Among 9 crystals of space group P-3m1, a volume per atom of 16.983 Å³, within 0.400 Å³, is sought. Each candidate is calculated in turn with PET-OMat-S in UPET 0.3.1. For all candidates the mean atomic mass is known and listed below.

| candidate | mean atomic mass (u) |
|---|---|
| La2SO2 | 68.38 |
| Zr2NbO6 | 41.26 |
| W2MoO9 | 50.64 |
| HfTiNbN3 | 60.21 |
| BaSr2S3 | 68.12 |
| AlAg | 67.43 |
| BaCaRe2H18 | 25.82 |
| Al2PN | 24.74 |
| Al2HgC2 | 55.72 |

Within crystals of space group P-3m1, earlier results show mean atomic mass and volume per atom mostly rising together, a higher mean atomic mass with a larger volume per atom. This guides the search.

For Al2HgC2, the first candidate, the volume per atom is 13.669 Å³. The value falls short of the target, so the next candidate has a higher mean atomic mass. AlAg, at 67.43 u, gives 17.081 Å³. The result is within the tolerance. This crystal is the one sought, found after two runs.